At which pressure does the change in volume per atom of ReSeS (P6_3mc) reach −5.58 %, within 0.30 %? We answer this with calculations using rev-vdW-DF2 in Quantum ESPRESSO. Only the settings 1, 2, 3 and 4 GPa can be used for the runs, so we have to pick from this list.

The first run, at 1 GPa, gives −1.94 %.

Here is what we know so far: the first run used the end of the range, and its value is too high. The remaining settings all lie on one side of it. Trying 3 GPa next, we get −5.05 %.

The value moved towards the target but did not reach it, so we continue to 4 GPa and get −6.38 %.

Between 3 GPa and 4 GPa there are no other settings to try, and the target of −5.58 % falls between their results. Neither result is within the tolerance, though. The best we have is 3 GPa, at −5.05 %. A straight-line estimate puts the target at about 3.4 GPa.